A search of point defects in crystals that contain cadmium for a specified change in volume per atom

Which of 9 point defects in crystals that contain cadmium has a change in volume per atom of 1.934 %, within 0.200 %? We calculated the change in volume per atom with HSE06 in VASP 6.6.1, one candidate at a time. As a starting point, the table below lists the distance to the site's neighbours of each candidate as obtained in earlier calculations.

\begin{tabular}{lrrr}
\hline
candidate & crystal structure & defect & mean distance to neighbours (Å) \\
\hline
CdSiP2 & I-42d & 25\% Zn & 2.4394 \\
CdAs2 & I4\_122 & 25\% Bi & 2.8726 \\
CdGeAs2 & I-42d & Bi-doped, cell of 40 atoms & 2.7374 \\
CdSe & wurtzite & 12.5\% Be & 2.3172 \\
ZnCdSn2As4 & I-4 & In-doped, cell of 40 atoms & 2.6495 \\
CdTe & wurtzite & Sn-doped, cell of 36 atoms & 3.0620 \\
Cd4Te3S & Pmm2 & Br-doped, cell of 32 atoms & 2.9639 \\
AlCdAsSe & R3m & Sn-doped, cell of 28 atoms & 2.7158 \\
CdCuAgSiTe4 & I-4 & Au-doped, cell of 40 atoms & 2.7525 \\
\hline
\end{tabular}

Earlier results establish a tendency within point defects in crystals that contain cadmium: those with a larger distance to the site's neighbours mostly have a larger change in volume per atom. The candidates were chosen with this in mind. For CdSe with 12.5% Be, the first candidate, the calculation yields -6.194 %. Since the result is too low, CdAs2 with 25% Bi, whose distance to the site's neighbours is larger at 2.8726 Å, was calculated next, giving 7.372 %. A straight line through the two most recent results meets the target at a distance to the site's neighbours near 2.6500 Å. The nearest remaining candidate, In-doped ZnCdSn2As4 with 2.6495 Å, gives 1.694 %. Fitting a straight line to the last two points, the target corresponds to a distance to the site's neighbours near 2.6589 Å. Sn-doped AlCdAsSe, at 2.7158 Å, is the nearest candidate left and yields 2.927 %. The search concluded without a match. On the basis of the results obtained and the rule that guided the selection, the desired crystal should have a distance to the site's neighbours between 2.6495 Å and 2.7158 Å, but none of the untried candidates falls within this interval. The closest result was that of In-doped ZnCdSn2As4, at 1.694 %.